### Finding the biaxial strain in the (0001) plane that gives Ba2NF (P-3m1) a wanted band gap

Question: at what biaxial strain in the (0001) plane is the band gap of Ba2NF (P-3m1) equal to 1.48 eV, within 0.03 eV? Method: PBE calculations with SIESTA 5.4.2. Only the settings 0, +1.5, +3 and +4.5 % are available for runs.

A first run at 0 % gives 1.58 eV.

The first result, taken at an end of the range, was too high. That leaves settings on one side only, so we go on with +1.5 %, which yields 1.57 eV.

Right direction, but not far enough. The next run, at +3 %, gives 1.42 eV.

Neither +1.5 % nor +3 % lands within the tolerance, although their results lie on either side of 1.48 eV. Of the two, +3 % comes closest, with 1.42 eV. Linear interpolation suggests the target would be met at about +2.4 %.